Finding the biaxial strain in the (001) plane that gives BeIBr (Ima2) the wanted band gap

I want to find the biaxial strain in the (001) plane at which BeIBr (Ima2) has a band gap of 4.85 eV, to within 0.01 eV. The runs use r2SCAN+D3(BJ) in VASP. The setup allows runs at -3.6, -2.4, -1.2 and 0 %, with no settings in between or beyond these.

First run: at 0 %, the value is 4.97 eV. The value from the first run, taken at an end of the range, was too high. The settings left to try all lie on the same side of it. Of these, −2.4 % is next, with a result of 4.85 eV. This meets the target of 4.85 eV within the tolerance, which ends the search.